**Locating a required minimum direct gap among films with (001) faces**

Among 9 films with (001) faces, we seek a minimum direct gap of 3.855 eV, within 0.080 eV. Each trial is one HSE06 calculation in the unnamed code. Below, mean nearest-neighbour distance for each candidate, taken from earlier calculations.

\begin{tabular}{lrrr}
\hline
candidate & crystal structure & film & mean nearest-neighbour distance (Å) \\
\hline
Ag2SeO4(001) & Fddd & 6.3 Å & 1.8552 \\
Ba2SrS3(001) & Immm & 13.2 Å & 3.0327 \\
BaMoO4(001) & I4\_1/a & 12.6 Å & 1.9215 \\
Li2O(001) & Pnma & 11.7 Å & 1.8923 \\
LaBiO4(001) & C2/c & 8.3 Å & 2.1091 \\
ZnGeO3(001) & Pnma & 10.0 Å & 1.8941 \\
SiO2(001) & rutile & 9.4 Å & 1.7077 \\
TaGaO4(001) & P2/c & 5.0 Å & 1.8532 \\
ZnMoO4(001) & P2/c & 4.9 Å & 1.7766 \\
\hline
\end{tabular}

Earlier results for films with (001) faces show that a larger mean nearest-neighbour distance mostly goes with a smaller minimum direct gap. This guides the choice. Calculating ZnGeO3(001) first yields a minimum direct gap of 3.299 eV. This is too low, so a crystal with a smaller mean nearest-neighbour distance comes next: SiO2(001), with a mean nearest-neighbour distance of 1.7077 Å. It gives 4.516 eV. A linear estimate places the target at about 1.8089 Å in mean nearest-neighbour distance. Of the remaining crystals, ZnMoO4(001) (1.7766 Å) is nearest. Result: 4.938 eV. The value for ZnMoO4(001) is further off than before, against the rule of thumb. Mean nearest-neighbour distance is not all that matters, and the search continues. Since the value is too high, Li2O(001) follows, its mean nearest-neighbour distance being larger at 1.8923 Å. It yields 3.894 eV. Li2O(001) gives 3.894 eV, close enough to 3.855 eV. Four runs were needed.